A lattice parameter c of 3.645 Å, to within 0.080 Å, is sought among 13 crystals of the WC type. One candidate at a time is calculated with PET-MAD-S 1.6 in UPET. The following table gives the mean atomic mass, already known, for every candidate.

```
candidate  mean atomic mass (u)
ZrC                          52
AlIn                         71
InN                          64
HfS                         105
MoSb                        109
ZnPb                        136
AlN                          20
ZrGa                         80
VN                           32
WC                           98
CuIr                        128
WN                           99
IrRu                        147
```

In earlier results for crystals of the WC type, the mean atomic mass and the lattice parameter c mostly rise together: a higher mean atomic mass is accompanied by a larger lattice parameter c. The choice of candidates follows this trend.

A first calculation is made for WN, giving 2.884 Å. The value falls short of the target. Next, ZnPb is chosen for its higher mean atomic mass (136 u), and 4.276 Å is obtained. A straight line through the last two results puts the target at a mean atomic mass of about 119 u. Of the remaining candidates, CuIr comes nearest (128 u) and gives 4.259 Å. Too high a value calls for a lower mean atomic mass, and HfS, with 105 u, is calculated next, yielding 3.435 Å. A straight line through the last two results puts the target at a mean atomic mass of about 111 u. Of the candidates left, MoSb comes nearest, at 109 u. It gives 3.647 Å. The target, 3.645 Å, is met by this crystal, which is therefore the one sought.